**Finding the pressure that gives Ti3Co2Cu2 (I4/mmm) a set lattice parameter c**

Task: find the pressure at which the lattice parameter c of Ti3Co2Cu2 (I4/mmm) reaches 20.1488 Å within 0.0300 Å, using PBEsol calculations in VASP. Only the settings 0, 3, 6, 9 and 12 GPa are available for runs.

A first run at 0 GPa yields 20.2885 Å.
Because pressure usually shortens the lattice parameters, a value that is too high calls for 3 GPa. Result: 20.1374 Å.
This lies within the tolerance. Done after two runs.